A survey of crystals of four elements in pursuit of a target minimum direct gap

Here, 11 crystals of four elements are candidates for a minimum direct gap of 0.7 eV, with a tolerance of 0.1 eV. Their minimum direct gaps are calculated singly with PBE, run in VASP, until one fits. The table below lists the candidates together with their volume per atom, as obtained in earlier calculations.

```
candidate	structure	volume per atom (Å³)
La2SiPbO6	I4/m	13.829
MgGePN	P3m1	17.297
SiGeSnO6	P2	17.652
Y3Al2BN6	P3m1	13.795
SrAs2H4O8	P-1	12.382
AlGaInN3	Cc	12.592
TiAg2WS6	R3	19.871
Sr2NiTeO6	C2/m	15.372
SrSc2HfO6	R32	12.980
KYHf2O6	Amm2	14.017
CaHgPbSe3	P-6	36.648
```

In crystals of four elements, as earlier calculations show, a larger volume per atom mostly coincides with a smaller minimum direct gap. The search takes this tendency as its guide. The first candidate is SiGeSnO6, whose minimum direct gap comes out as 2.8 eV. The result exceeds the target, and the search turns to a larger volume per atom. The choice is CaHgPbSe3, at 36.648 Å³, which yields 0.7 eV. The result identifies this crystal as the one sought, which concludes the search.